We want a crystal with an elastic constant C33 of 242.90 GPa, give or take 10.00 GPa, from a set of 12 crystals of three elements. Each candidate gets its own PET-OMat-S calculation in UPET.

Here is the volume per atom of each candidate, from earlier calculations.

\begin{tabular}{lrr}
\hline
candidate & structure & volume per atom (Å³) \\
\hline
GaAlN2 & P4/mmm & 9.1 \\
ZrTiAg & P4/nmm & 19.4 \\
Ta5SiB2 & I4/mcm & 14.1 \\
Hf2VN3 & I4/mmm & 11.0 \\
LuBO3 & R-3c & 11.3 \\
AuIrSe2 & R-3m & 23.0 \\
PrCu3C2 & P6/mmm & 12.2 \\
Cu6TeS5 & P3m1 & 18.7 \\
LiInTe2 & I-42d & 34.1 \\
NbRu2Mo & P4mm & 15.8 \\
Mn3Ni8Pt & P4/mmm & 11.7 \\
TiNb2Mo3 & P4/mmm & 16.6 \\
\hline
\end{tabular}

In earlier results for crystals of three elements, the elastic constant C33 was mostly lower where the volume per atom was larger. This helps decide which candidate to try. We start with GaAlN2 and get 336.90 GPa. Since the result is too high, we turn to Ta5SiB2, which has a larger volume per atom (14.1 Å³). It gives 444.84 GPa. Ta5SiB2 went the wrong way, which shows that the volume per atom alone does not settle it. Since the result is too high, we turn to AuIrSe2, which has a larger volume per atom (23.0 Å³). It gives 237.36 GPa. This crystal meets the target, and we stop.